Finding a crystal with a chosen surface energy among films that contain gallium

There are 9 films that contain gallium to choose from. The target is a surface energy of 0.4 J/m², with a tolerance of 0.1 J/m². The candidates are calculated one after another with r2SCAN+rVV10 in the unnamed code. Earlier calculations give the mean nearest-neighbour distance for every candidate. We collect them in the following table.

<table>
<tr><th>candidate</th><th>crystal structure</th><th>film</th><th>mean nearest-neighbour distance (Å)</th></tr>
<tr><td>SrAlGaSe4(101)</td><td>P4/nbm</td><td>4.8 Å</td><td>2.483</td></tr>
<tr><td>Y2ScGaN4(11-20)</td><td>R3m</td><td>8.2 Å</td><td>2.139</td></tr>
<tr><td>GaP(110)</td><td>zinc blende</td><td>3.9 Å</td><td>2.277</td></tr>
<tr><td>TaGaO4(010)</td><td>P2/c</td><td>16.7 Å</td><td>1.902</td></tr>
<tr><td>ScAl2GaP4(110)</td><td>P4/mmm</td><td>7.7 Å</td><td>2.478</td></tr>
<tr><td>Ga3As2P(100)</td><td>I-4m2</td><td>10.0 Å</td><td>2.386</td></tr>
<tr><td>GaNi7P2(100)</td><td>I4/mmm</td><td>5.4 Å</td><td>2.235</td></tr>
<tr><td>Na2GaCoO4(010)</td><td>C2/m</td><td>7.3 Å</td><td>1.986</td></tr>
<tr><td>AlGa3PN3(010)</td><td>Cm</td><td>6.7 Å</td><td>1.916</td></tr>
</table>

We use a trend to guide the search. For films that contain gallium, earlier results link a larger mean nearest-neighbour distance to a lower surface energy in most cases. I started with GaNi7P2(100). The calculation gives 2.1 J/m². This result is too high. So the next candidate should have a larger mean nearest-neighbour distance. I chose ScAl2GaP4(110), with a mean nearest-neighbour distance of 2.478 Å. It gives 0.8 J/m². Since the value is too high, the search moves to a larger mean nearest-neighbour distance. The next candidate is SrAlGaSe4(101), with 2.483 Å. It gives 0.4 J/m². The result lies within the tolerance. This crystal is the answer, found after three runs.